A target formation energy among crystals that contain hafnium

I have 15 crystals that contain hafnium to choose from and want one with a formation energy of −3.20 eV/atom, within 0.10 eV/atom. The formation energy is calculated with PBE in Quantum ESPRESSO 7.5, candidate by candidate.

The mean atomic mass of each candidate is already known and is listed below.

| candidate | mean atomic mass (u) |
|---|---|
| Zr2HfTiSe8 (C222) | 86.71 |
| SrLiLaHf3O9 (P3m1) | 60.86 |
| HfTiGe2 (Pmmn) | 92.90 |
| CaHf2PbO6 (I-42m) | 70.03 |
| HfAg2WO6 (C2) | 67.41 |
| ZrHf2SiO8 (Amm2) | 50.36 |
| HfCrCN (P4/mmm) | 64.13 |
| SrHfCO (R3m) | 73.53 |
| MgHfO3 (I4/mcm) | 50.16 |
| ZrHf3N4 (Pm-3m) | 85.34 |
| Zr3Hf3WN7 (I4mm) | 77.93 |
| HfCo3P2 (P6/mmm) | 69.54 |
| Zr2HfN3 (I4/mmm) | 67.16 |
| HfGeO4 (I4_1md) | 52.52 |
| ZrHfTi2O8 (Pmmm) | 41.12 |

Among crystals that contain hafnium, a higher mean atomic mass mostly goes with a higher formation energy, as earlier results show. This tells me which candidate to try. The first candidate is HfTiGe2. Its formation energy comes out as −0.46 eV/atom. That is too high, so I turn to a crystal with a lower mean atomic mass: ZrHf2SiO8, whose mean atomic mass is 50.36 u. It gives −3.07 eV/atom. The linear estimate from the last two results is a mean atomic mass of about 48.24 u. Among the remaining crystals, MgHfO3 with 50.16 u is nearest, and its result is −2.82 eV/atom. The rule of thumb fails for MgHfO3: its result lies further from the target. So the mean atomic mass is only part of the picture, and I keep searching. Since the value is too high, I choose a crystal with a lower mean atomic mass, namely ZrHfTi2O8 at 41.12 u. Its result is −3.16 eV/atom. This is the crystal I was looking for, so the search ends here.